## Selection of a crystal with a target bulk modulus from crystals that contain lithium

Among 11 crystals that contain lithium, a crystal is sought whose bulk modulus equals 40.34 GPa to within 2.00 GPa. Candidates are calculated one after the other with PET-OMat-S in UPET. The mean nearest-neighbour distance of each candidate is known from earlier calculations and is listed below.

| candidate | structure | mean nearest-neighbour distance (Å) |
|---|---|---|
| LiAlS2 | R-3m | 2.479 |
| Cs2Li2Br3Cl | P4mm | 2.797 |
| LiFeAsO4 | Pnma | 1.841 |
| Li2Al3Ga | Pmmm | 2.576 |
| NaLi2AgSe2 | P-4m2 | 2.750 |
| Li6SeC | P-6m2 | 2.185 |
| LiInTe2 | R3m | 2.762 |
| Li6ZnAg | R-3m | 2.773 |
| LiZnAsO4 | I-4 | 1.807 |
| CaLi2 | P6_3/mmc | 3.252 |
| Li5InP | P4/mmm | 2.607 |

Among crystals that contain lithium, a larger mean nearest-neighbour distance has mostly gone with a lower bulk modulus in earlier results, and the search makes use of this.

The first crystal calculated is Cs2Li2Br3Cl, with the result 14.19 GPa. This is too low, so a crystal with a smaller mean nearest-neighbour distance is taken next: Li6SeC, whose mean nearest-neighbour distance is 2.185 Å. It gives 35.75 GPa. Since the value is too low, a candidate with a smaller mean nearest-neighbour distance follows, namely LiFeAsO4 with 1.841 Å. The calculation gives 78.30 GPa. After three runs, no crystal satisfying the criterion has been found. The results obtained and the rule that directed the search indicate a mean nearest-neighbour distance in the range from 1.841 Å to 2.185 Å for the wanted crystal. No candidate that has not yet been tried lies in this range. The nearest value recorded is 35.75 GPa, for Li6SeC.